Density of HfSnPb2O6 (P4/mmm) as a function of pressure

This search determines the pressure that gives HfSnPb2O6 (P4/mmm) a density of 9.45 g/cm³ within 0.03 g/cm³. Each run is a PBE calculation in VASP. No runs can be made at settings other than 0, 2.5, 5 and 10 GPa.

A first run at 5 GPa yields 9.74 g/cm³. The value so far is too high. Since pressure raises the density, the next setting is 2.5 GPa, which gives 9.60 g/cm³. A straight line through the last two runs reaches the target at about −0.2 GPa. The nearest available setting is 0 GPa, which gives 9.46 g/cm³. With this result the target of 9.45 g/cm³ is met within the tolerance, after three runs in total.

The table below lists all runs described above in the order they were performed.

```
pressure (GPa)  density (g/cm³)
5                          9.74
2.5                        9.60
0                          9.46
```